The question is at which biaxial strain in the (0001) plane the strain normal to the plane of MgCO3 (R-3c) reaches -0.57 %, within 0.07 %. Calculations with TPSS in VASP answer it. Calculations are available only at -1, -0.5, +0.5 and +1 %, so the answer must be chosen from these settings.

The first run, at -0.5 %, gives 0.41 %. The value so far is too high. Since a crystal that is stretched in a plane usually gets thinner across it, the next run uses +0.5 %, which gives -0.35 %.

A straight line through the last two runs reaches the target near +0.79 %. The nearest available setting, +1 %, gives -0.72 %. No available setting meets the target. The results for +0.5 % and +1 %, which are neighbouring settings, bracket -0.57 %, but neither lies within the tolerance. The closer is +1 %, with -0.72 %, and a straight line between the two results reaches -0.57 % at about +0.80 %.